**Search among crystals of space group P4/mmm for a given Debye temperature**

Target: a Debye temperature of 417.3 K within 20.0 K, among 8 crystals of space group P4/mmm. Each candidate is calculated in turn with PBE in CP2K.

Below are the mean nearest-neighbour distances of all candidates, as calculated earlier.

| candidate | mean nearest-neighbour distance (Å) |
|---|---|
| TiNbPC | 2.3534 |
| TaVC2 | 2.1673 |
| AlTlSeS | 2.8183 |
| Hf2SiC | 2.5054 |
| HgPt | 2.9204 |
| ZrHfPb2O6 | 2.2480 |
| NbSeF2 | 2.1704 |
| Li2InPb | 3.0518 |

The search is guided by earlier results for crystals of space group P4/mmm: where the mean nearest-neighbour distance is larger, the Debye temperature is mostly lower.

For Li2InPb, the first candidate, Debye temperature is 181.7 K. Since the result falls short, the next pick has a smaller mean nearest-neighbour distance: Hf2SiC at 2.5054 Å, yielding 405.7 K. Close enough to 417.3 K, so this is the crystal sought.